## Matching a required work function within a set of films that contain sulfur

Calculations with PBEsol in VASP were run on one candidate at a time to find which of 11 films that contain sulfur had a work function of 4.28 eV, within 0.04 eV. The following values of mean nearest-neighbour distance, one per candidate, came from earlier calculations.

| candidate | crystal structure | film | mean nearest-neighbour distance (Å) |
|---|---|---|---|
| Ni3S2(0001) | R32 | 4.7 Å | 2.1608 |
| ScS(110) | – | 11 Å, Sc at the surface | 2.5202 |
| NiS(110) | rock salt | 9.9 Å | 2.2403 |
| Co3Te4S2(010) | – | 9 Å, S at the surface | 2.3655 |
| Hf3Sb2S3(10-10) | P-62m | 12.5 Å | 2.5219 |
| NbVS4(100) | Cmmm | 16.4 Å | 2.3166 |
| PbS(110) | rock salt | 10.4 Å | 2.8352 |
| V4GaS8(001) | F-43m | 9.5 Å | 2.2547 |
| Nb2SnS(010) | Imm2 | 7.1 Å | 2.5465 |
| TiNbS4(100) | Cmmm | 12.5 Å | 2.3563 |
| ZrSiS(100) | P4/nmm | 5.3 Å | 2.5381 |

Earlier results for films that contain sulfur showed that those with a larger mean nearest-neighbour distance mostly had a smaller work function. This guided the choice of candidates.

For the first candidate, Hf3Sb2S3(10-10), the calculated work function was 4.41 eV.

The result was above the target, so the next candidate had a larger mean nearest-neighbour distance. This was Nb2SnS(010) (2.5465 Å), which gave 4.30 eV.

This crystal was within the tolerance of the target, and the search ended after two runs.